The aim here is to find the pressure at which the band gap of AlB4N5 (Cm) reaches 3.17 eV, within 0.01 eV. Calculations with mBJ in VASP 6.6.1 provide the answer. All values refer to crystal structures that were relaxed beforehand with rev-vdW-DF2. Because runs can only be performed at 0, 4, 8 and 12 GPa, the question comes down to choosing among these settings.

The search begins at 0 GPa, where the result is 3.39 eV. The search began at the edge of the range, where the result turned out too high. That narrowed the options to settings on one side only, and the following run, with 4 GPa, gives 3.24 eV. The last step went the right way but not far enough, so the next run goes further, to 8 GPa. It gives 3.19 eV. Heading the right way but not yet far enough, the search pushes on to 12 GPa, where the result is 3.17 eV. This is within the tolerance of the target value, so no further runs are needed.